An effective electron mass of 0.631 mₑ is wanted, within 0.020 mₑ. The candidates are 12 crystals that contain oxygen. Each is calculated in turn, with PBE in GPAW 26.7.0. The minimum direct gap of each candidate is known from earlier calculations. The values are listed below.

```
candidate	minimum direct gap (eV)
BaCaHf2O6 (Imm2)	4.098
ZrSi2GeO8 (I-4m2)	1.214
ZnIn2GeO6 (R-3)	1.224
Zr2HfO6 (C2)	4.659
HfPbO3 (Pbam)	2.703
HfGeO3 (cubic perovskite)	1.866
Sr2HfGeO6 (Fm-3m)	4.146
MgZnO2 (P-4m2)	1.904
CdSi2SnO7 (C2)	2.796
Mg2TaAlO6 (P4/mmm)	2.561
CaCdSn2O6 (R3)	1.871
SrHfAl2O6 (R32)	3.648
```

Earlier results are available for crystals that contain oxygen. They show that those with a larger minimum direct gap mostly have a larger effective electron mass, and the candidates are chosen accordingly.

A first calculation is made for HfPbO3. It gives 0.342 mₑ. The result is too low. A larger minimum direct gap is therefore sought. Zr2HfO6 is chosen (4.659 eV), and it gives 0.636 mₑ. With Zr2HfO6, the target is reached: 0.636 mₑ. The search is complete after two runs.